For Y2TaNbO8 (C2), the strain along [010] under uniaxial stress is to be found at which the volume per atom equals 12.32 Å³ within 0.02 Å³. To this end, a series of calculations is performed in SIESTA with PW91. Runs were possible at -3, -1.5, 0, +1.5 and +3 % only, and the discussion below is confined to these settings.

At 0 %, the initial calculation yields a value of 12.54 Å³.

At -1.5 %, the calculation gives 12.43 Å³. This setting was selected because the preceding value was too high and because stretching a crystal usually gives it more volume.

A straight line through the last two results reaches the target at about -3.0 %. The nearest available setting is -3 %, which gives 12.32 Å³.

As this value is within the tolerance of the target, the search is concluded, having required three runs in total.